Searching crystals that contain magnesium for a target effective hole mass

This record asks which of 11 crystals that contain magnesium has an effective hole mass of 1.8 mₑ, to within 0.1 mₑ. The effective hole mass is calculated for one candidate at a time with PBE+D3(BJ) in CP2K. Before these calculations, all geometries had been optimised using PBEsol.

Previous calculations supply the minimum direct gap of each candidate, shown in the table that follows.

```json
[
  {"candidate": "MgZnCdTe3", "structure": "P3m1", "minimum direct gap (eV)": 1.08},
  {"candidate": "Mg2Cd2HgS5", "structure": "R3m", "minimum direct gap (eV)": 0.95},
  {"candidate": "Mg2As2O7", "structure": "C2/m", "minimum direct gap (eV)": 3.14},
  {"candidate": "Mg2ZnCdO4", "structure": "Pmm2", "minimum direct gap (eV)": 2.10},
  {"candidate": "MgZn2CdO4", "structure": "Cm", "minimum direct gap (eV)": 0.89},
  {"candidate": "Mg3Se2S", "structure": "Cmc2_1", "minimum direct gap (eV)": 2.69},
  {"candidate": "Mg6AsP3", "structure": "R-3m", "minimum direct gap (eV)": 0.79},
  {"candidate": "MgZn2TeSe2", "structure": "P3m1", "minimum direct gap (eV)": 0.84},
  {"candidate": "Mg2P2O7", "structure": "C2/m", "minimum direct gap (eV)": 5.71},
  {"candidate": "Mg2SiGeO6", "structure": "R3", "minimum direct gap (eV)": 4.75},
  {"candidate": "Cs4MgAs2Cl12", "structure": "R-3m", "minimum direct gap (eV)": 3.15}
]
```

Earlier results for crystals that contain magnesium show that those with a larger minimum direct gap mostly have a larger effective hole mass, and this guided the choice of candidates. A first calculation for Mg2ZnCdO4 returns 1.3 mₑ. Too low. Moving to a larger minimum direct gap, the search takes Cs4MgAs2Cl12, at 3.15 eV, which returns 1.8 mₑ. As this is close enough to the target of 1.8 mₑ, no further crystals were examined.